### A survey of crystals of three elements for a prescribed minimum direct gap

The search covers 10 crystals of three elements, of which one with a minimum direct gap of 1.1 eV, to within 0.1 eV, is required. Each candidate is calculated individually with r2SCAN in GPAW 26.7.0. Each candidate is listed below with its mean atomic mass, which does not need to be calculated.

```
candidate                 mean atomic mass (u)
KNbO3 (cubic perovskite)                  36.0
Rb4HgP2 (R-3m)                            86.3
BaBiO3 (P2_1/c)                           78.9
Si5Ge6Pb (Cm)                             65.3
KZnP (P6_3/mmc)                           45.2
Ag2PdO2 (Immm)                            70.8
Mg5ZnTe6 (P31m)                           79.4
K2SnCl6 (P4/mnc)                          45.5
AlGa2Sb3 (Pm)                             88.6
Y2Ti2O7 (Fd-3m)                           35.0
```

Earlier results for crystals of three elements show that those with a higher mean atomic mass mostly have a smaller minimum direct gap, and this guides the choice of candidates.

The first calculation, for K2SnCl6, gives a minimum direct gap of 3.2 eV. Being too high, this value points to a crystal with a higher mean atomic mass. Rb4HgP2, with 86.3 u, is calculated next and gives 1.2 eV. With this value, the crystal meets the target of 1.1 eV and the search is complete after two runs.